Aim of this experiment: find, among 11 crystals that contain zinc, one with a band gap of 2.863 eV (tolerance 0.090 eV). Method: r2SCAN in VASP, one candidate after the other.

Each candidate is listed below with its mean atomic mass, which is known in advance.

```
candidate      structure  mean atomic mass (u)
MgZnGeO4            C2/m                    32
Zn3Ag3Ge2           Pmm2                    83
CaZnBiF           P4/nmm                    83
NaZnN       half-Heusler                    34
ZnCd3Se4              Pm                    90
CaZn3O4              R3m                    38
ZnCdSe2           Pmc2_1                    84
Sr2ZnN2           I4/mmm                    54
Zn3PbSe4           Pm-3m                    90
Mg4Zn2CdO7          C2/m                    32
Zn4Te2SeS           Pmm2                    78
```

Among crystals that contain zinc, a higher mean atomic mass mostly goes with a smaller band gap, as earlier results show. We use this to choose which candidate to calculate. We begin with NaZnN. Result: 0.000 eV. That is too low, so a crystal with a lower mean atomic mass is next: MgZnGeO4, with a mean atomic mass of 32 u. It gives 2.926 eV. The search is complete: this is the crystal we were after, found after two runs.